The task: find one of 12 crystals that contain gallium whose band gap is 1.86 eV, within 0.10 eV. We calculate candidates one by one with HSE06 in VASP. The geometries are those relaxed with PBE, not with the method used for the values. For all candidates the mean atomic mass is known in advance. Here it is:

| candidate | mean atomic mass (u) |
|---|---|
| Ga3BiO7 (R3m) | 48.2 |
| GaN (wurtzite) | 41.9 |
| Ga2In2SbN3 (Amm2) | 66.6 |
| Sc8AlGaN10 (P-1) | 29.8 |
| ScGaBN3 (P3m1) | 27.9 |
| Al3Ga2Sb2As2P (Cm) | 64.5 |
| GaIn3Bi4 (P-43m) | 156.3 |
| Ga2SbP (P3m1) | 73.0 |
| GaIn4AsP4 (Imm2) | 72.8 |
| GaBi (zinc blende) | 139.4 |
| Sc2Ga3InN6 (P3m1) | 41.5 |
| CrGaO3 (R3c) | 33.9 |

For crystals that contain gallium, earlier results link the two properties: when the mean atomic mass is higher, the band gap is mostly smaller. We choose candidates with this in mind.

Candidate one is GaIn4AsP4. The calculation gives 1.05 eV. Too low. Ga3BiO7 has a lower mean atomic mass, 48.2 u. Its result is 1.83 eV. This crystal fits the target of 1.86 eV. We end the search here.